This part asks at which biaxial strain in the (001) plane the maximum zone-centre phonon frequency without LO shift of Ge (diamond) comes to 282.6 cm⁻¹, with a tolerance of 0.4 cm⁻¹. To answer this, calculations were run with PET-OMAD-S in UPET 0.3.1. No settings other than -1, -0.5, 0, +0.5 and +1 % can be used in the calculations.

A first run is made at 0 %, and it gives 283.9 cm⁻¹. The result lies above the target, but with only one run it is not clear which way to move. A second run at -1 % gives 289.0 cm⁻¹. The change went the wrong way. A run at +0.5 %, on the other side, gives 282.6 cm⁻¹. The result is within the tolerance, so the search is complete after three runs.